The search described below seeks the biaxial strain in the (10-10) plane at which Ba2LaTaO6 (R-3) has a density of 7.413 g/cm³, within 0.010 g/cm³, with every run done with PBEsol in the unnamed code. Runs are available at -2.4, -1.2, 0, +1.2 and +2.4 % and at no other settings, which means the setting in question can only be one of these.

At 0 %, the first value obtained is 7.231 g/cm³.

It is known that stretching a crystal usually lowers its density. With the current value too low, this pointed the search toward −2.4 %, and the run there gave 7.415 g/cm³. This lies within the tolerance, so the search ends here after two runs.